**Finding the biaxial strain in the (0001) plane that gives BN (P-6m2) a chosen minimum direct gap**

We want the biaxial strain in the (0001) plane at which BN (P-6m2) has a minimum direct gap of 3.82 eV, within 0.01 eV. To find it, runs are made with GFN1-xTB in tblite 0.8.0. The choice of settings is limited to -1, 0, +1 and +2 %, and no further values can be calculated.

The first run, at 0 %, gives 3.97 eV. The result exceeds the target, but it does not tell us which way to go. A second run at +1 % gives 3.89 eV. From the last two runs, a linear estimate places the target near +1.9 %. The run at +2 %, the nearest available, yields 3.82 eV. The value lies inside the tolerance, so the search finishes with three runs.

Below, the runs just described are listed in the order in which they took place.

| strain (%) | minimum direct gap (eV) |
|---|---|
| 0 | 3.97 |
| 1 | 3.89 |
| 2 | 3.82 |